The question here is at which biaxial strain in the (0001) plane the strain normal to the plane of Na2TaNbO6 (R3) reaches −0.597 %, within 0.100 %. Calculations with PBE in VASP 6.6.1 answer it. Keep in mind that we can only run the calculations at -2, -1, +1 and +2 %, so the answer has to be one of those settings.

The first run, at −1 %, gives 0.596 %.
The current result is too high, and a crystal that is stretched in a plane usually gets thinner across it. Putting those two together, the next setting to try was +1 %. It gave −0.551 %.
That is close enough to −0.597 %, so no further runs were needed.